At which biaxial strain in the (010) plane does the volume per atom of AlGaO3 (Cm) hit 10.158 Å³, within 0.020 Å³? We find out by running PBE calculations in VASP 6.6.1. The settings available for runs are -3, -2, -1 and 0 %, and only those.

First up is 0 %, giving 10.318 Å³. So far the result is too high. We know that stretching a crystal usually gives it more volume, so that points to -1 % as the next setting. It gives 10.167 Å³. That result is within the tolerance, which wraps up the search after two runs.